We look for the pressure at which PbF2 (fluorite) has a heat capacity at 300 K of 22.6 J/(K·mol of atoms). A difference of 0.1 J/(K·mol of atoms) is allowed. The runs use PBEsol in Quantum ESPRESSO 7.5. The available settings are 5, 10, 15 and 20 GPa. Runs at any other setting are not possible.

The first run, at 10 GPa, gives 23.3 J/(K·mol of atoms). The value is too high. We do not yet know the direction, so a second run is made at 5 GPa. The result is 23.9 J/(K·mol of atoms). A straight line through the last two runs reaches the target at about 15.8 GPa. The nearest available setting is 15 GPa. It gives 23.0 J/(K·mol of atoms). We draw a straight line through the last two results. It meets the target near 19.4 GPa. We run at 20 GPa, the closest setting, and get 22.6 J/(K·mol of atoms). This meets the target. The search is over after four runs.